You vary the biaxial strain in the (111) plane for AlSb (zinc blende) until its phonon-limited electron mobility at 300 K in the strained plane comes to 758 cm²/(V s) within 80 cm²/(V s). The calculations run in VASP with r2SCAN. Mobilities combine HSE06 bands (VASP) with GGA electron–phonon couplings (Quantum ESPRESSO). You can run the calculation only at -2, -1, 0, +1 and +2 %.

The search begins at 0 %, which gives 363 cm²/(V s).

This lies too low. To learn which way the value moves, a second run at +1 % follows, giving 793 cm²/(V s).

With this result the search is complete.

The interpolated setting for exactly 758 cm²/(V s) is about +0.92 %.